We searched among 10 crystals of space group I4mm for one with a formation energy of -1.90 eV/atom, within 0.06 eV/atom, calculating the formation energy of one candidate at a time with PBE in the unnamed plane-wave code. The mean atomic mass of each candidate was already known and was listed in the table below.

```
candidate    mean atomic mass (u)
LaAl3Cu                      56.7
TaVO5                        44.6
ZrTi3NbN5                    39.8
HfTa2Nb2N5                   79.6
ZrTi3VN5                     35.6
CdHgSn2PbS5                  91.8
LaAl3Hg                      84.1
La4BiSb                     147.7
ZrTi3TaN5                    48.6
ZrSnPb2O6                    72.0
```

Among crystals of space group I4mm, earlier results showed that the formation energy was mostly higher where the mean atomic mass was higher. The search followed this trend.

The first candidate was TaVO5, whose formation energy came out as -2.40 eV/atom.

Since the value was below the target, the search moved to a higher mean atomic mass with ZrSnPb2O6, at 72.0 u, which gave -1.92 eV/atom.

This crystal fell within the tolerance, so the search was complete after two runs.